Using AM05 in SIESTA, we calculate the formation energy of 9 crystals that contain sodium one at a time until one reaches -2.52 eV/atom, within 0.09 eV/atom.

From earlier calculations, each candidate has the following mean nearest-neighbour distance:

<table>
<tr><th>candidate</th><th>structure</th><th>mean nearest-neighbour distance (Å)</th></tr>
<tr><td>NaBiTeSe</td><td>P3m1</td><td>2.91</td></tr>
<tr><td>NaLiNb2O6</td><td>R3</td><td>1.97</td></tr>
<tr><td>NaCaLaBr6</td><td>P312</td><td>2.91</td></tr>
<tr><td>NaCd</td><td>CsCl type</td><td>3.19</td></tr>
<tr><td>NaCaLaCl6</td><td>P312</td><td>2.76</td></tr>
<tr><td>NaBeAs</td><td>P6_3/mmc</td><td>2.50</td></tr>
<tr><td>NaScBi2As2</td><td>Pmm2</td><td>2.89</td></tr>
<tr><td>NaLiTa2O6</td><td>R3</td><td>1.99</td></tr>
<tr><td>Na2SiO3</td><td>Cmc2_1</td><td>1.86</td></tr>
</table>

Earlier results for crystals that contain sodium show that those with a larger mean nearest-neighbour distance mostly have a higher formation energy. We use this to guide the choice. First we calculate NaCaLaBr6, which gives a formation energy of -2.14 eV/atom. We need a lower value, so we choose NaCaLaCl6, with a smaller mean nearest-neighbour distance of 2.76 Å. Its result is -2.42 eV/atom. That is too high, so we turn to a crystal with a smaller mean nearest-neighbour distance: NaBeAs, with 2.50 Å. It gives -0.33 eV/atom. The result for NaBeAs moves away from the target, against the rule of thumb, so the mean nearest-neighbour distance does not decide everything. Since the value lies above the target, we move to a smaller mean nearest-neighbour distance and take NaLiNb2O6, at 1.97 Å. It yields -2.55 eV/atom. This is the crystal we are looking for, so the search stops here.